For CeO2 (fluorite), the biaxial strain in the (001) plane is sought at which the in-plane stress comes to −1.98 GPa, with a tolerance of 0.40 GPa. Each run is a PBEsol calculation in VASP 6.6.1. Calculations are available only at -1, -0.5, +0.5 and +1 %.

Beginning at −1 %, the calculation returns −4.12 GPa. So far the value is too low. It is known that more stretching needs more tensile stress. The next run accordingly used −0.5 % and obtained −2.03 GPa. This satisfies the tolerance around the target −1.98 GPa, and the search concludes after two runs.